Which of 11 crystals of space group C2/m has a formation energy of −1.94 eV/atom, within 0.06 eV/atom? The formation energy is calculated for one candidate at a time with LDA in SIESTA. Each candidate's mean atomic mass, known in advance, is given below.

```json
[
  {"candidate": "GaCuI4", "mean atomic mass (u)": 106.81},
  {"candidate": "NbPt2Se6", "mean atomic mass (u)": 106.32},
  {"candidate": "HfPtSe4", "mean atomic mass (u)": 114.91},
  {"candidate": "ScSbTe2Se", "mean atomic mass (u)": 100.18},
  {"candidate": "TiSn2S6", "mean atomic mass (u)": 53.07},
  {"candidate": "VPt2Te2Se4", "mean atomic mass (u)": 112.47},
  {"candidate": "Zr5SiN6", "mean atomic mass (u)": 47.35},
  {"candidate": "VPt2S6", "mean atomic mass (u)": 70.38},
  {"candidate": "Ag2SnPbS4", "mean atomic mass (u)": 83.74},
  {"candidate": "BiSbTe2Se", "mean atomic mass (u)": 132.98},
  {"candidate": "MgZn6O7", "mean atomic mass (u)": 37.76}
]
```

Candidates are selected according to a trend among crystals of space group C2/m: earlier results show that a higher mean atomic mass mostly goes with a higher formation energy. For TiSn2S6, the first candidate, the formation energy comes out as −0.85 eV/atom. To lower the result, MgZn6O7, with a lower mean atomic mass of 37.76 u, is calculated next: −1.92 eV/atom. This crystal is therefore the one sought, and the search ends.